Finding the biaxial strain in the (010) plane that gives TaW3S8 (Pmm2) the wanted volume per atom

We seek the biaxial strain in the (010) plane at which TaW3S8 (Pmm2) attains a volume per atom of 17.64 Å³ to within 0.04 Å³, determining it through rev-vdW-DF2 calculations in VASP 6.6.1. It should be kept in mind that the available settings are limited to -3, -2, -1 and 0 %.

The search begins at 0 %, where the result is 18.24 Å³.

The result so far was too high, and since stretching a crystal usually gives it more volume, the next run used −1 %, which gave 17.93 Å³.

Drawing a straight line through the last two points suggests roughly −1.9 %, so the run is made at the nearest setting, −2 %, which yields 17.63 Å³.

This value is within the tolerance of the target, so no further runs were needed, and the search was complete after three runs.